**Matching a target estimated Vickers hardness among crystals of space group Cm that contain phosphorus**

Calculations with PET-OMat-S in UPET 0.3.1 were made for one candidate after another, to find among 10 crystals of space group Cm that contain phosphorus one with an estimated Vickers hardness of 4.6 GPa within 0.1 GPa. Earlier calculations had already given the formation energy of every candidate. These values were as follows.

| candidate | formation energy (eV/atom) |
|---|---|
| Al6As5P | -0.5030 |
| AlGaIn3As4P | -0.2989 |
| Al3Ga2InAs5P | -0.3896 |
| Al5GaAs4P2 | -0.4961 |
| AlIn2BP4 | -0.1284 |
| Al5As2P3 | -0.5656 |
| Al2Ga4As3P3 | -0.4249 |
| Ga5InAs2P4 | -0.3450 |
| AlIn4BAs5P | -0.1061 |
| Al2PN | -0.8435 |

Since earlier results for crystals of space group Cm that contain phosphorus had mostly paired a higher formation energy with a lower estimated Vickers hardness, this relation was used to pick the next candidate. Al5As2P3 was calculated first and gave 6.5 GPa. The value lay above the target. AlGaIn3As4P, with a higher formation energy of -0.2989 eV/atom, was calculated next and gave 4.6 GPa. This crystal was the one sought, and no further candidates were examined.